**Screening of crystals that contain carbon for a target shear modulus**

The shear modulus of 12 crystals that contain carbon is computed candidate by candidate at the r2SCAN level in the unnamed code until a value of 154 GPa within 4 GPa is obtained.

Below, the candidates are given with the formation energy known from earlier calculations.

| candidate | formation energy (eV/atom) |
|---|---|
| Mo2GeC (P-6m2) | 0.00 |
| Hf6Ta2Si2GeC (C2) | −0.52 |
| TaMo2C2N (P-3m1) | −0.28 |
| SiSn5C6 (P31m) | 0.55 |
| Zr2TaC2N (P3m1) | −1.20 |
| ZrTiC2 (I4_1/amd) | −0.97 |
| VWC2 (P-3m1) | −0.15 |
| Mg2C (antifluorite) | 0.12 |
| ZrTiC2 (P4/mmm) | −0.95 |
| TiAlC2 (P4/mmm) | −0.21 |
| NbAlWC (P-6m2) | −0.33 |
| TiTaNb2C4 (I-4m2) | −0.83 |

Candidates are selected on the basis that, for crystals that contain carbon, earlier results mostly link a higher formation energy with a lower shear modulus.

1. The first candidate, Zr2TaC2N, yields a shear modulus of 179 GPa.
2. The value exceeds the target, so a candidate with a higher formation energy is chosen. For ZrTiC2 (P4/mmm) (−0.95 eV/atom), 176 GPa is obtained.
3. A higher formation energy is sought next because the value is too high, and TiTaNb2C4, with a formation energy of −0.83 eV/atom, gives 225 GPa.
4. This result for TiTaNb2C4 runs counter to the rule of thumb, so the formation energy cannot be the sole determining factor. The search continues with the remaining candidates. As the result is too high, Mo2GeC is calculated next, its formation energy of 0.00 eV/atom being higher. It yields 151 GPa.

The target of 154 GPa is thus met by this crystal, and no further candidates were examined.